For Al3InAs2P2 (Pmm2), we look for the strain along [100] under uniaxial stress at which the uniaxial stress comes to −0.8 GPa, allowing 0.2 GPa either way. We use MACE-MPA-0 in MACE 0.3.16 for each calculation. We can only run the calculations at the following settings: -1.6, -0.8, +0.8 and +1.6 %. Values in between are not available.

Our first run is at +0.8 %. It gives 0.8 GPa. So far the value is too high. Here some physics helps: more stretching needs more tensile stress. Following that, we try −0.8 % and get −0.8 GPa. This result is within the tolerance, and we are done after two runs.